**Finding the share of Li replaced by Na that gives LiAlO2 (P4_12_12) the wanted mean nearest-neighbour distance**

Let's find which share of Li replaced by Na brings the mean nearest-neighbour distance of LiAlO2 (P4_12_12) to 1.818 Å, within 0.005 Å. The calculations use PBEsol in ABINIT. The set of possible runs is limited to 0, 25, 50, 75 and 100 %.

At 75 %, the first calculation comes out at 1.867 Å. That's over the target, and a single run doesn't show the direction. So we try 25 %, and that gives 1.828 Å.

The last step helped but didn't get us there, so we push on to 0 %, which gives 1.805 Å. Neither 0 % nor 25 % gives a result within the tolerance of the goal, even though 1.818 Å lies between them and they are neighbours. The closer one is 25 %, which gives 1.828 Å. Interpolating linearly between the two results, we would expect to reach the target at about 14 %.